The question here is which of 13 crystals of space group Pnma reaches a mean nearest-neighbour distance of 2.15 Å, give or take 0.03 Å. We calculated the mean nearest-neighbour distance one candidate at a time, using PBE in the unnamed plane-wave code. To guide the search, the table shows the known mean atomic mass of each candidate.

```
candidate  mean atomic mass (u)
Nb3C2                        61
NaCaAsO4                     29
GeF2                         37
SnSeO5                       40
GdScO3                       50
PtSi                        112
GdLuO3                       76
Mo3C2                        62
SnTeO5                       47
TiNiGe                       60
SnSO5                        33
NiGe                         66
V3C2                         35
```

Earlier results for crystals of space group Pnma show that those with a higher mean atomic mass mostly have a larger mean nearest-neighbour distance. We used this to guide which candidate to try.

For SnSO5, our first candidate, we get a mean nearest-neighbour distance of 1.60 Å. The value is below the target, so we picked GdLuO3, which has a higher mean atomic mass (76 u). Its result is 2.22 Å. From a straight line through the last two results, the target lies at a mean atomic mass of about 71 u. The nearest candidate left is NiGe, with 66 u, giving 2.35 Å. The result for NiGe is further from the target than before, which the rule of thumb did not predict. The mean atomic mass is only part of the story, and the search goes on. To bring the value down, the next candidate has a lower mean atomic mass: SnTeO5 (47 u). It returns 1.86 Å. Following a straight line through the last two points, the target should be at a mean atomic mass of roughly 58 u. TiNiGe (60 u) is the closest remaining candidate, and it gives 2.46 Å. The linear estimate from the last two results is a mean atomic mass of about 53 u. We chose GdScO3, the nearest of those left at 50 u, and got 2.14 Å. So this is the crystal we were looking for.